The aim of this numerical experiment is to find, among 10 films that contain aluminium, one whose band gap is 3.6 eV within 0.1 eV. The band gap is calculated with PBE in VASP, one candidate at a time. For each candidate, the mean nearest-neighbour distance is already known from previous calculations, as the table shows.

```
candidate,crystal structure,film,mean nearest-neighbour distance (Å)
AlInSbP(11-20),P3m1,6.5 Å,2.4827
NbAlO4(001),C2/m,6.2 Å,1.8747
Al5Ag(100),C2/m,14.1 Å,2.8408
Al4SbAs2P(11-20),R3m,10.2 Å,2.4521
YAlGaN3(100),P2_1,15.3 Å,1.9513
AlFe(110),CsCl type,16.3 Å,2.4713
AlInPt(110),half-Heusler,11.0 Å,2.6308
Al2Pt3(111),–,"12 Å, Al at the surface",2.6496
Al2PN(11-20),R3m,3.4 Å,1.9336
AlCo2B(110),–,"8 Å, B at the surface",2.1951
```

Since earlier results for films that contain aluminium show a smaller band gap mostly accompanying a larger mean nearest-neighbour distance, this relation serves as a guide in the search.

As the first candidate we take AlInSbP(11-20). Its band gap comes out at 0.8 eV.

To raise the value toward the target, a crystal with a smaller mean nearest-neighbour distance is chosen next: NbAlO4(001), at 1.8747 Å, which gives 3.7 eV.

With this value inside the tolerance, the crystal sought has been found, and the search ends after two runs.